Li2GaNi3 (R-3m): finding the biaxial strain in the (10-10) plane that gives the wanted volume per atom

We calculate the volume per atom of Li2GaNi3 (R-3m) with PBEsol in VASP at several values of the biaxial strain in the (10-10) plane, and stop when it reaches 12.471 Å³ within 0.020 Å³. We restrict the search to -1, 0, +1 and +2 %, since the setup allows runs at these settings only.

At 0 %, the first calculation yields 12.639 Å³.

The result so far is too high. Since stretching a crystal usually gives it more volume, the search moves to -1 %, which gives 12.480 Å³. The value is close enough to 12.471 Å³, so no further runs follow.